This section determines the biaxial strain in the (110) plane at which the strain normal to the plane of Ni3Si (Cu3Au type) reaches -0.6 %, within 0.2 %. The answer is obtained from HSE06 calculations in the unnamed plane-wave code. The available runs are restricted to the settings -2, -1, +1 and +2 %.

The initial run is made at -2 % and gives 1.7 %. It is known that a crystal that is stretched in a plane usually gets thinner across it. With the present value too high, the appropriate next setting is +1 %, and it gives -0.7 %. With this result the target of -0.6 % is met within the tolerance, and the search ends.